### Searching crystals of space group P4_2/mnm for a target elastic constant C33

Using PBEsol in the unnamed code, the elastic constant C33 was computed candidate by candidate to find, among 9 crystals of space group P4_2/mnm, one at 188 GPa within 8 GPa. The formation energy of each candidate, known from earlier calculations, is listed below.

\begin{tabular}{lr}
\hline
candidate & formation energy (eV/atom) \\
\hline
MgCu4P2 & -0.2598 \\
LuCo4P2 & -0.8548 \\
NbNi4P2 & -0.7254 \\
MgSb2O6 & -1.8104 \\
LuPd4P2 & -0.8394 \\
MgBi2O6 & -1.3091 \\
ZrO2 & -3.4485 \\
ZnO & -1.4372 \\
LuPt4P2 & -0.7929 \\
\hline
\end{tabular}

For crystals of space group P4_2/mnm, earlier results indicated that the elastic constant C33 was mostly lower when the formation energy was higher. The choice of candidates followed this trend. First, 255 GPa was obtained for LuPt4P2. This result was too high, so a crystal with a higher formation energy was taken next: MgCu4P2, with −0.2598 eV/atom, gave 185 GPa. The result met the target of 188 GPa within the tolerance, and this crystal was taken as the one sought.